Finding a set estimated Vickers hardness among crystals that contain arsenic

Task: among 12 crystals that contain arsenic, find one with an estimated Vickers hardness of 4.20 GPa, within 0.10 GPa. Method: PET-MAD-S 1.6+D3(BJ). Program: UPET. One candidate per run. For each candidate, earlier calculations provide the bulk modulus. These values are listed below.

```
candidate        bulk modulus (GPa)
Al3GaAs3P (R3m)                  72
Al2B3As5 (Cm)                    99
Al4AsP3 (Pm)                     81
In4AsP3 (Pm)                     65
Ga4AsP3 (Pm)                     78
Al4GaAs5 (Imm2)                  70
In3SbAsP (Imm2)                  56
Ga6As5P (P3m1)                   69
Ga3SbAsP (Imm2)                  65
In10SbAsP8 (Pm)                  63
Al4GaAsP4 (R3m)                  79
In5As3P2 (R3m)                   61
```

The choice uses a trend seen before in crystals that contain arsenic. Crystals of this kind with a higher bulk modulus mostly have a higher estimated Vickers hardness.

Al3GaAs3P is calculated first. The estimated Vickers hardness is 6.32 GPa.

This is too high. The next choice is In5As3P2, whose bulk modulus is lower, at 61 GPa. It gives 3.91 GPa.

A straight line through the last two results puts the target at a bulk modulus of about 62 GPa. Of the candidates left, In10SbAsP8 comes nearest with 63 GPa, and it gives 4.18 GPa.

This is the crystal we were looking for. No further candidate is needed.